**A crystal with a chosen effective electron mass among crystals that contain oxygen**

We look for a crystal among 8 crystals that contain oxygen with an effective electron mass of 0.558 mₑ. A result within 0.020 mₑ counts. Each candidate is calculated on its own with SG4 in VASP. For each candidate, the minimum direct gap is already known from earlier calculations. The table shows these values.

| candidate | structure | minimum direct gap (eV) |
|---|---|---|
| Cd2GeO4 | I-42d | 1.1 |
| Mg2GeO4 | I-42d | 3.3 |
| Ba2Cu2O3 | C2/m | 2.0 |
| SrSnO3 | cubic perovskite | 2.2 |
| Ca2MgO3 | P-3m1 | 4.3 |
| MgZnCd2O4 | Amm2 | 0.4 |
| Bi2TeO6 | Cmce | 1.4 |
| Ba2GaIn3O8 | P3 | 1.6 |

I used a trend from earlier results for crystals that contain oxygen. In these, a larger minimum direct gap mostly comes with a larger effective electron mass.

1. For Cd2GeO4, the first candidate, we get 0.218 mₑ.
2. This is too low. So we pick a crystal with a larger minimum direct gap: Mg2GeO4, with 3.3 eV. It gives 0.353 mₑ.
3. The value is too low, so the next crystal needs a larger minimum direct gap. We try Ca2MgO3 (4.3 eV) and get 0.659 mₑ.

The search ends here without a match. From the results so far and the search rule, the wanted crystal should have a minimum direct gap between 3.3 eV and 4.3 eV. None of the untried candidates has a minimum direct gap in this range. The closest result was that of Ca2MgO3, with 0.659 mₑ.